Determination of the pressure that yields a prescribed volume per atom in NbN (rock salt)

The aim is a volume per atom of 10.88 Å³ for NbN (rock salt), with a tolerance of 0.02 Å³. The required pressure is located by a series of optB88-vdW calculations in SIESTA 5.4.2. The settings considered here are restricted to 0, 2.5, 5, 7.5 and 10 GPa.

Starting at 0 GPa, the calculation gives 10.92 Å³. It is known that pressure lowers the volume per atom. With the current value too high, the calculation was therefore repeated at 2.5 GPa, which yielded 10.83 Å³. None of the available settings reproduces 10.88 Å³ within the tolerance. It lies between the values for the adjacent settings 0 GPa and 2.5 GPa, of which 0 GPa is the closer, with 10.92 Å³. A straight line through both results reaches the target at approximately 1.1 GPa.